The aim is to find the share of Pd replaced by Au at which Pd (fcc) has a mean nearest-neighbour distance of 2.8641 Å, within 0.0080 Å. The mean nearest-neighbour distance is calculated with PBE in GPAW. Runs are possible only at the following settings: 0, 25, 50, 75 and 100 %.

At 25 %, the first calculation yields 2.8291 Å. Too low. A second run at 50 % is needed to see which way the value moves. It gives 2.8668 Å. This is within the tolerance of the target, and the search stops after two runs. Interpolated between the calculated points, exactly 2.8641 Å lies at about 48.2 %.